Among 11 films with (100) faces, I want the one whose maximum atomic spin moment comes to 1.8 μB within 0.1 μB. The maximum atomic spin moment is calculated with PBE+rVV10L in VASP, candidate by candidate. The structures were relaxed beforehand with PBE, not with the method used here. From earlier calculations I already have the density of states near the Fermi level of each candidate:

| candidate | crystal structure | film | DOS within 0.2 eV of the Fermi level (states/eV per atom) |
|---|---|---|---|
| AlCoNi3Pt(100) | – | 13 Å, Al at the surface | 1.145 |
| MnAlGe(100) | – | 10 Å, Mn at the surface | 0.531 |
| CrFeBP(100) | Pmn2_1 | 6.8 Å | 0.692 |
| FeCo(100) | – | 8 Å, Fe at the surface | 1.077 |
| Fe2Co3Pt(100) | – | 8 Å, Pt at the surface | 1.067 |
| Mn3Al5Fe2Ge5(100) | – | 10 Å, Fe at the surface | 0.537 |
| CoNi3Pt2(100) | – | 13 Å, Pt at the surface | 1.392 |
| CoNi3PtRu(100) | – | 13 Å, Ru at the surface | 1.411 |
| Mn3Cr2Al5Ge5(100) | – | 10 Å, Cr at the surface | 0.539 |
| CoNi3PdPt(100) | – | 13 Å, Pd at the surface | 1.399 |
| Na2Mn3Al5Ge5(100) | – | 10 Å, Na at the surface | 0.492 |

Earlier results for films with (100) faces show that those with a higher density of states near the Fermi level mostly have a smaller maximum atomic spin moment. I use this to choose the next candidate.

I start with Na2Mn3Al5Ge5(100): 2.5 μB.

That is above the target. I move to a higher density of states near the Fermi level and take AlCoNi3Pt(100) (1.145 states/eV per atom), which gives 1.8 μB.

It matches 1.8 μB within the tolerance, so this is the crystal I wanted.